This report follows a search among 11 crystals of space group P-3m1. The target is a Debye temperature of 368.94 K within 20.00 K, and we calculate each candidate with PET-OMat-S in UPET. The candidates and their mean nearest-neighbour distances, known from earlier calculations, appear in the table.

```
candidate,mean nearest-neighbour distance (Å)
Al6Cu2Pt,2.51
CdAuSn2,2.87
Ti3Al2Mo,2.70
Co2CuAuSn2,2.62
HfTi2C2N,2.19
ZrV2N3,2.13
Ti3MoSi2,2.58
ZrTa2N3,2.22
Zr2RuN3,2.22
TiCrWN3,2.09
Sc2ZrN3,2.26
```

Earlier results for crystals of space group P-3m1 show that those with a larger mean nearest-neighbour distance mostly have a lower Debye temperature, and this guides the choice.

1. For ZrV2N3, the first candidate, we get 645.41 K.
2. The last value lies above the target, so the next candidate needs a larger mean nearest-neighbour distance. We choose Al6Cu2Pt (2.51 Å), which gives 355.96 K.

The result identifies this crystal as the one sought, which completes the search.